This entry records the search for a crystal, among 13 films with (100) faces, with an ionisation energy of 7.10 eV, within 0.10 eV. The ionisation energy is calculated with PBE in VASP, one candidate at a time. Previous calculations give the following values of the band gap for the candidates.

| candidate | crystal structure | film | band gap (eV) |
|---|---|---|---|
| SrSnO3(100) | Pnma | 8.7 Å | 1.4 |
| Al6Ga4Sb5As5(100) | – | 8 Å, Sb at the surface | 0.6 |
| HfO2(100) | I4_1/amd | 4.0 Å | 4.2 |
| AlGa2As3(100) | I-4m2 | 8.1 Å | 1.1 |
| ZnSiO3(100) | C2/m | 19.9 Å | 1.4 |
| GaAlN2(100) | Pmn2_1 | 7.9 Å | 2.1 |
| Mg5Te2S3(100) | I-4m2 | 8.6 Å | 2.1 |
| NaAg4Br5(100) | C2/m | 17.9 Å | 0.7 |
| CuBiSeO(100) | P4/nmm | 4.0 Å | 0.4 |
| SrZrO3(100) | Pnma | 11.8 Å | 3.6 |
| Si2GeN4(100) | P2_1/m | 13.5 Å | 1.0 |
| Sr4Sb2O(100) | I4/mmm | 5.0 Å | 0.8 |
| BaGaCuP2(100) | I-4m2 | 4.0 Å | 0.4 |

In earlier results for films with (100) faces, those with a larger band gap have, for the most part, a higher ionisation energy. The selection of candidates takes this into account.

Calculated first, Al6Ga4Sb5As5(100) gives an ionisation energy of 4.58 eV. This lies below the target. With its larger band gap of 3.6 eV, SrZrO3(100) is calculated next and gives 5.76 eV. Too low. The search turns to HfO2(100), whose band gap of 4.2 eV is larger, and finds 7.09 eV. This is close enough to the target of 7.10 eV, and the search concludes with this crystal after three runs.